I looked for a crystal among 13 crystals of space group Pmm2 with a maximum zone-centre phonon frequency without LO shift of 697 cm⁻¹, within 20 cm⁻¹, calculating the maximum zone-centre phonon frequency without LO shift for one candidate at a time with PBEsol in VASP. The table below gives the known mean atomic mass for every candidate.

\begin{tabular}{lr}
\hline
candidate & mean atomic mass (u) \\
\hline
ZrHfSe2O2 & 77 \\
Al2GaInSb4 & 91 \\
In4Sb3P & 107 \\
MgCdSeS & 62 \\
RbYSeO & 67 \\
HgPbTeSe & 154 \\
CdGeCS & 57 \\
YAlAsP & 55 \\
Mg2Cd4Te5Se & 101 \\
VMoN2 & 44 \\
LiScTeS & 53 \\
NbWCN & 76 \\
Si7C & 26 \\
\hline
\end{tabular}

I picked the next candidate using a trend seen in earlier results for crystals of space group Pmm2, where those with a higher mean atomic mass mostly have a lower maximum zone-centre phonon frequency without LO shift.

The maximum zone-centre phonon frequency without LO shift of Mg2Cd4Te5Se, the first candidate, is 282 cm⁻¹. The value is below the target. Moving to a lower mean atomic mass, I calculated Si7C, whose mean atomic mass is 26 u, and found 698 cm⁻¹. With this result, the crystal meets the target value 697 cm⁻¹, and no further candidates were needed.